# What pressure gives Si7Ge (Amm2) the maximum zone-centre phonon frequency without LO shift we want?

The aim is to find the pressure that gives Si7Ge (Amm2) a maximum zone-centre phonon frequency without LO shift of 560 cm⁻¹, within 2 cm⁻¹. This is worked out with a series of calculations using Tersoff in LAMMPS. Only 0, 1.5, 3, 4.5 and 6 GPa are available as settings for the runs.

To begin with, a run at 0 GPa gives 528 cm⁻¹. The opening run sat at one end of the range of settings, and its value was too low. With only one direction left to explore, we move to 3 GPa, which produces 549 cm⁻¹.

The last two runs, joined by a straight line, reach the target at roughly 4.6 GPa. So the next run is at 4.5 GPa, the nearest setting available, giving 559 cm⁻¹. This meets the target of 560 cm⁻¹ within the tolerance, so no further runs are needed. In all, the search took three runs.